Which of 10 films that contain oxygen gives an ionisation energy of 1.96 eV? We accept results within 0.20 eV. Calculations use TPSS in VASP, one candidate at a time. All calculations start from structures relaxed with r2SCAN. For each candidate, the band gap is known from earlier calculations. The table lists these values.

| candidate | crystal structure | film | band gap (eV) |
|---|---|---|---|
| ThSO(100) | P4/nmm | 3.9 Å | 3.5 |
| In2O3(0001) | R-3c | 4.9 Å | 1.3 |
| SrZrO3(001) | Pnma | 8.6 Å | 3.7 |
| LaLuO3(100) | P2_1/m | 11.9 Å | 3.5 |
| Cs2O(11-20) | R-3m | 14.4 Å | 1.0 |
| BeO(001) | P4_2/mnm | 5.4 Å | 5.6 |
| RbO(100) | Immm | 10.4 Å | 1.1 |
| ZnO(110) | zinc blende | 8.0 Å | 1.3 |
| CsReO4(001) | I4_1/amd | 14.7 Å | 4.3 |
| TaNO(001) | P2_1/c | 7.7 Å | 2.0 |

We pick candidates using earlier results for films that contain oxygen. In that group, band gaps and ionisation energies mostly rise together.

First up is TaNO(001), with an ionisation energy of 6.83 eV. Too high. We move to a smaller band gap and try Cs2O(11-20) (1.0 eV). The result is 2.06 eV. This is the crystal the search was after. It took two runs to find it.